There are 12 crystals that contain strontium to choose from. We want one whose volume per atom is 41.35 Å³, to within 1.00 Å³. The volume per atom is calculated for each candidate in turn, with VASP 6.6.1 at the rSCAN level.

Each candidate comes with a known mean atomic mass, shown here.

\begin{tabular}{lrr}
\hline
candidate & structure & mean atomic mass (u) \\
\hline
SrHfO3 & I4/mcm & 63 \\
SrC2 & I4/mmm & 37 \\
SrTiO3 & I4/mcm & 37 \\
BaSrZr2O6 & R3m & 50 \\
Sr2NbPbO6 & P4/mmm & 57 \\
CsSr2AsI2 & P-6m2 & 106 \\
BaSrPt10 & P6/mmm & 181 \\
KSr2AsI2 & P-6m2 & 91 \\
NaSr2AsI2 & P-6m2 & 88 \\
Sr2NbAlO6 & P4/mmm & 39 \\
Sr2HfSnO6 & I4/m & 57 \\
RbSr2AsI2 & P-6m2 & 98 \\
\hline
\end{tabular}

Earlier results for crystals that contain strontium show a trend. Those with a higher mean atomic mass mostly have a larger volume per atom. We use this to guide the choice. The search begins with RbSr2AsI2, which gives 39.73 Å³. The result is below the target. The next candidate should have a higher mean atomic mass. We take CsSr2AsI2, whose mean atomic mass is 106 u, and get 41.30 Å³. This crystal meets the target of 41.35 Å³ within the tolerance. We stop here, after two runs.